## Searching crystals that contain lanthanum for a target volume per atom

The task is to find, among 13 crystals that contain lanthanum, a crystal with a volume per atom of 14.448 Å³, to within 0.500 Å³, calculating one candidate at a time with PBE in CP2K 2026.2.

Each candidate's mean atomic mass is already available, as listed here:

```
candidate            mean atomic mass (u)
LaSc2 (cubic Laves)                  76.3
LaYNb2O8 (C2)                        45.1
LaInRh2Pb (I4mm)                    133.3
LaYO3 (P-6m2)                        55.2
NaLaTi2Se6 (P4/mmm)                  73.1
LaRh2B2C (I4/mmm)                    63.1
KLaSn2O6 (Amm2)                      51.1
La2ScAl3O9 (Cmmm)                    36.5
La3YZr4O14 (R-3m)                    49.8
La2Pd3IrSi4 (P4mm)                   90.2
La2PdO4 (I4/mmm)                     64.0
LaC2 (I4/mmm)                        54.3
LaAlSi (I4_1md)                      64.7
```

For crystals that contain lanthanum, earlier results show that the mean atomic mass and the volume per atom mostly rise together, with a higher mean atomic mass going along with a larger volume per atom, and that guides the search. We start with LaYNb2O8, and its volume per atom comes out as 13.511 Å³. We're below the target, so we pick La3YZr4O14, whose mean atomic mass of 49.8 u is higher. That gives 14.296 Å³. So this is the crystal we were looking for.